Finding the pressure that gives TaNb2V2N5 (R3m) a chosen density

We want to find the pressure at which TaNb2V2N5 (R3m) has a density of 8.987 g/cm³, within 0.010 g/cm³. To find it, we use calculations with PBE, carried out in Quantum ESPRESSO 7.5. Calculations are available only at the following settings: 0, 2, 4, 6 and 8 GPa.

The first run, at 2 GPa, gives 9.011 g/cm³. The value so far is too high. Since pressure raises the density, the next setting should lie on the side this indicates, so we try 0 GPa. It gives 8.953 g/cm³. No available setting meets the target. The neighbouring settings 0 GPa and 2 GPa give results on either side of 8.987 g/cm³, yet both fall outside the tolerance. The nearest is 2 GPa, with 9.011 g/cm³, and linear interpolation between the two places the target at about 1.2 GPa.